The aim of this part was to find the strain along [001] under uniaxial stress at which the transverse strain of W5Mo3N8 (C2/m) reached 0.74 %, within 0.06 %. To answer this, calculations were run with TPSS in VASP 6.6.1. Calculations could be done only for the settings -2.4, -1.2, +1.2 and +2.4 %, and no values between or beyond these were available.

The first setting tried was −1.2 %, and the result was 0.35 %.
At this point the value was too low. From physics, a crystal that is stretched in one direction usually shrinks across it. Following this, −2.4 % was run next and gave 0.73 %.
The result was within the tolerance, and the search ended here after two runs.